Which of the crystals of three elements has the wanted mean nearest-neighbour distance?

This example searches 12 crystals of three elements for a mean nearest-neighbour distance of 1.906 Å, within 0.030 Å. Using VASP 6.6.1 with LDA, we calculate the candidates one by one. We start from the mean atomic mass, which is known for all candidates. It is listed here:

```
candidate  structure  mean atomic mass (u)
CdHg2S3         C222                 101.6
MnPdSi         P-62m                  63.1
La2Al3In        Pmm2                  78.9
Hg4TeSe3          Cm                 145.9
B2SbP          P-4m2                  43.6
InB3N4         P-43m                  25.4
TiAl3N4        P-43m                  23.1
TiTaSi2         Cmmm                  71.2
ZnCd3S4           Cm                  66.4
WMo3N2          C2/m                  83.3
Hf3SiO8         Pmm2                  57.6
TaMoO4       P-42_1m                  56.8
```

The choice is guided by earlier results for crystals of three elements. In these, a higher mean atomic mass mostly comes with a larger mean nearest-neighbour distance.

Our first choice is ZnCd3S4, and its mean nearest-neighbour distance turns out to be 2.399 Å. This is too high, so a crystal with a lower mean atomic mass comes next: TiAl3N4, with 23.1 u. It gives 1.902 Å. Since the result lies within the tolerance of the target, this is the crystal we were searching for.